## Target minimum direct gap within crystals that contain aluminium

Looking for a minimum direct gap of 6.5 eV within 0.1 eV among 11 crystals that contain aluminium, calculating one candidate at a time with LDA in GPAW 26.7.0.

From earlier calculations we already know the mean nearest-neighbour distance for every candidate. Here they are:

\begin{tabular}{lrr}
\hline
candidate & structure & mean nearest-neighbour distance (Å) \\
\hline
Al2SbAs & P-4m2 & 2.51 \\
La2YAlO6 & R-3 & 2.03 \\
GaAlP2 & P-4m2 & 2.35 \\
AlGaAg2Te4 & I-4 & 2.63 \\
TaAlSn2O6 & P4/mmm & 2.04 \\
Al2GaBAs4 & P-42m & 2.24 \\
Al2GaAs2P & P3m1 & 2.40 \\
LiAlO2 & I4\_1/amd & 1.89 \\
Al2In2As3P & Cm & 2.46 \\
ZrAlAu & half-Heusler & 2.69 \\
Y2AlInN4 & P3m1 & 2.06 \\
\hline
\end{tabular}

Among crystals that contain aluminium, a larger mean nearest-neighbour distance mostly goes with a smaller minimum direct gap in earlier results. We use that to guide the choice. The first run is Al2GaBAs4, giving 1.0 eV. Too low, so we chose LiAlO2, with a smaller mean nearest-neighbour distance of 1.89 Å. It gives 6.5 eV. So this crystal is the one the search was after. Done after two runs.